## Band gap of MoTeS (R3m) and the pressure required for a given value

Calculations with G0W0@PBEsol in VASP 6.6.1 are carried out at several values of the pressure until the band gap of MoTeS (R3m) lies within 0.010 eV of 0.416 eV. The crystal structures had previously been relaxed with PBE+D3(BJ). The available runs are limited to the settings 0, 1, 2 and 4 GPa.

The first calculation, at 0 GPa, yields 0.611 eV. At the extreme setting used first, the value was too high. This leaves only the settings on one side to be tried. The run at 2 GPa gives 0.503 eV. Drawing a straight line through the two latest results gives roughly 3.6 GPa. The run is made at 4 GPa, the nearest available, and returns 0.418 eV. That result lies within the tolerance, and the search is complete.